**Target volume per atom: a search through crystals of two elements**

Task: find which of 13 crystals of two elements had a volume per atom of 11.00 Å³, within 0.80 Å³. The volume per atom was calculated with PBEsol+D3(BJ) in VASP, one candidate at a time. The table gives the known mean atomic mass of every candidate.

```
candidate            mean atomic mass (u)
Hf3Au (Cu3Au type)                  183.1
Na3In (Fm-3m)                        45.9
HgTe (I-4m2)                        164.1
TaS2 (P6_3/mmc)                      81.7
BN (zinc blende)                     12.4
BaS (rock salt)                      84.7
Fe2Ge (P6_3/mmc)                     61.4
HfO2 (rutile)                        70.2
TaSe2 (CdI2 type)                   113.0
Li2O (antifluorite)                  10.0
As2Se (I4_1/amd)                     76.3
LiIn (Fd-3m)                         60.9
ZnO (Cmmm)                           40.7
```

The next candidate was chosen using earlier results for crystals of two elements, in which a higher mean atomic mass mostly came with a larger volume per atom.

The search began with BN. Result: 5.80 Å³. Result too low. Moved to a higher mean atomic mass with Na3In (45.9 u): 26.54 Å³. Above target, so the search went to ZnO, whose mean atomic mass of 40.7 u is lower. Result: 11.02 Å³. Its result lay within the tolerance, so this was the crystal looked for. The search ended after three runs.